At which biaxial strain in the (001) plane does the density of NiCu3Au2Sn2 (Pm) reach 11.24 g/cm³, to within 0.01 g/cm³? Calculations with PBE in the unnamed code answer the question. The available runs cover 0, +1.2, +2.4 and +3.6 % and nothing in between.

A first run at +3.6 % returns 11.14 g/cm³.
The value so far is too low. Since stretching a crystal usually lowers its density, the next setting to try is +2.4 %, which gives 11.24 g/cm³.
The value meets the target of 11.24 g/cm³ within the tolerance. The search is complete after two runs.